Among 13 crystals that contain silver, we look for an effective hole mass of 1.3 mₑ within 0.1 mₑ, running PBEsol calculations in Quantum ESPRESSO 7.5 for one candidate at a time.

The table shows the band gap of every candidate, taken from earlier calculations.

```
candidate   structure  band gap (eV)
NaAgRe2O8         I-4            2.3
RbAgBr2         P-3m1            2.1
LiIn2AgTe4        I-4            0.8
NaAgIBr           R3m            1.8
Cs2AgBiBr6      Fm-3m            1.1
CsAgCl2          Cmcm            2.2
Li7AgO4          P2/m            2.2
AgCNO             R3m            1.7
Li2AgPSe4       I-42m            1.2
AgAu7O4          P2/m            0.5
VAg3O4           C2/c            0.8
Cs2LiAgCl4       P4mm            2.5
Cu3AgO2          Cmce            0.5
```

The search relies on earlier results for crystals that contain silver, in which a larger band gap mostly comes with a larger effective hole mass.

First we calculate Cu3AgO2 and obtain 0.4 mₑ. We are below the target and move to a larger band gap: Cs2AgBiBr6, at 1.1 eV, yields 0.3 mₑ. This time the rule of thumb fails: Cs2AgBiBr6 moves the result away from the target. We keep in mind that band gap is not all that counts and go on. To bring the value up, we take AgCNO, a crystal with a larger band gap of 1.7 eV. The result is 1.2 mₑ. This is the crystal in question, and the search ends after three runs.